### Dependence of the density of Ca3GeO (Pm-3m) on pressure

Calculations with PBEsol in the unnamed plane-wave code are used to find the pressure at which Ca3GeO (Pm-3m) attains a density of 3.47 g/cm³, to within 0.02 g/cm³. Runs can be carried out at -1, 0, 0.3, 0.7, 1.5, 3, 5, 7.5 and 10 GPa, and at no other setting.

At 0 GPa, the initial run gives 3.40 g/cm³.

Physical reasoning fixes the next step. The present value is too low, and pressure raises the density, so the search continues with 0.7 GPa, giving 3.44 g/cm³.

By a linear estimate through the last two points, the target lies at about 1.23 GPa. The next run therefore uses 1.5 GPa and gives 3.48 g/cm³.

This is within the tolerance, and the search ends after three runs.